It is asked at which pressure the lattice parameter c of Al5GaAs6 (Pmm2) reaches 5.6554 Å, within 0.0030 Å. The question is answered by calculations with PBEsol in VASP. The settings open to calculation are restricted to 0, 0.5, 1 and 2 GPa.

The search is begun at 0 GPa, where 5.6681 Å is obtained. Because the current result is too high and pressure usually shortens the lattice parameters, the search proceeds to 1 GPa. The value found there is 5.6424 Å.

If the last two runs are joined by a straight line, the target is reached at about 0.49 GPa. The nearest setting that can be used is 0.5 GPa, where the value is 5.6551 Å. This is within the tolerance, and the search ends.